Biaxial strain in the (001) plane needed to reach a target volume per atom for Sr2TiNbO6 (P4/mmm)

For Sr2TiNbO6 (P4/mmm), runs with PET-OMat-S in UPET search for the biaxial strain in the (001) plane that brings the volume per atom to 13.01 Å³, within 0.02 Å³. Runs are possible only at -1, -0.5, 0, +0.5 and +1 %.

First run: -0.5 %, giving 12.92 Å³. Next is +0.5 %, chosen because stretching a crystal usually gives it more volume and the value so far is too low. It gives 13.10 Å³. Following a straight line through the last two runs leads to about 0.00 %. At 0 %, nearest to that, the result is 13.01 Å³. This falls within the tolerance, so the search for 13.01 Å³ ends with three runs.

All runs described above are listed below in the order in which they were made.

| strain (%) | volume per atom (Å³) |
|---|---|
| -0.5 | 12.92 |
| 0.5 | 13.10 |
| 0 | 13.01 |